## Exercise: tuning the Fermi velocity of ThAu2 (P6/mmm) through the pressure

Exercise: find the pressure for which the Fermi velocity of ThAu2 (P6/mmm) equals 4.880 ×10⁵ m/s to within 0.010 ×10⁵ m/s. We use WC, as implemented in Elk 10.4.9. The geometries used here come from an earlier relaxation with r2SCAN. Only the settings 0, 1.5, 3, 4.5 and 6 GPa are available for the calculations.

We begin at 4.5 GPa. The result is 4.951 ×10⁵ m/s. The result is above the target. To learn which way the value moves, we run at 3 GPa. This gives 4.902 ×10⁵ m/s. The direction is correct. The step was too small, so we try 1.5 GPa. This gives 4.849 ×10⁵ m/s. The results for 1.5 GPa and 3 GPa lie on either side of 4.880 ×10⁵ m/s. These two settings are neighbours. Neither is within the tolerance. We therefore keep 3 GPa, whose result is 4.902 ×10⁵ m/s. The target would be reached at about 2.4 GPa on a straight line between them.